### Selection of crystals that contain ruthenium by mean nearest-neighbour distance

The question considered here is which of 9 crystals that contain ruthenium has a mean nearest-neighbour distance of 2.13 Å, within 0.02 Å. The mean nearest-neighbour distance is calculated for one candidate at a time with PBE in VASP.

Known in advance for all candidates is the mean atomic mass, as listed here:

| candidate | mean atomic mass (u) |
|---|---|
| Sc2Fe3Ru3C2 (P-4m2) | 58.47 |
| Ru5Si3 (P6_3/mcm) | 73.70 |
| VRu (CsCl type) | 76.01 |
| Hf3RuN2 (Cc) | 110.76 |
| SrTaRu2Si2 (P4mm) | 87.81 |
| Co3NiRu4 (P4/mmm) | 79.97 |
| Ru4SiPb (P-6m2) | 106.59 |
| NaLaRu2O6 (Amm2) | 46.00 |
| NiPtRu2 (Cmmm) | 113.98 |

Earlier results for crystals that contain ruthenium show that those with a higher mean atomic mass mostly have a larger mean nearest-neighbour distance. This guides the choice of candidates.

NaLaRu2O6 is calculated first and gives 2.09 Å. This is too low, so a crystal with a higher mean atomic mass is taken next: Sc2Fe3Ru3C2, whose mean atomic mass is 58.47 u. It gives 2.13 Å. This crystal is the one sought, and the search concludes after two runs.